Goal: find, among 11 films with (11-20) faces, a crystal whose surface energy is 0.30 J/m² give or take 0.05 J/m². Method: PET-MAD-S 1.6+D3(BJ), code: UPET, one crystal per run. For each candidate, the mean nearest-neighbour distance is known from earlier calculations and is given in the following table.

| candidate | crystal structure | film | mean nearest-neighbour distance (Å) |
|---|---|---|---|
| GaInSb2(11-20) | R3m | 8.9 Å | 2.6822 |
| In2AsP(11-20) | R3m | 4.2 Å | 2.5217 |
| AlBN2(11-20) | P3m1 | 5.7 Å | 1.5415 |
| GaAlAs2(11-20) | P3m1 | 4.0 Å | 2.3976 |
| CdZnS2(11-20) | P3m1 | 3.9 Å | 2.3042 |
| AlInSbAs(11-20) | P3m1 | 17.3 Å | 2.5355 |
| InAlN2(11-20) | P3m1 | 6.6 Å | 1.8957 |
| HgCdTe2(11-20) | R3m | 4.7 Å | 2.7575 |
| CaCd2As2(11-20) | P-3m1 | 8.7 Å | 2.7212 |
| Ga2AsP(11-20) | P3m1 | 3.9 Å | 2.3210 |
| YAlN2(11-20) | R-3m | 9.6 Å | 1.9926 |

Earlier results tell us that for films with (11-20) faces, the surface energy is mostly lower when the mean nearest-neighbour distance is larger. That guides the choice here. First up is YAlN2(11-20), with a result of 2.08 J/m². That is too high, so next we take a crystal with a larger mean nearest-neighbour distance: CaCd2As2(11-20), whose mean nearest-neighbour distance is 2.7212 Å. It gives 0.93 J/m². To bring the value down we choose a larger mean nearest-neighbour distance: HgCdTe2(11-20) has 2.7575 Å and gives 0.30 J/m². The result lies within the tolerance, so this crystal is the one we wanted.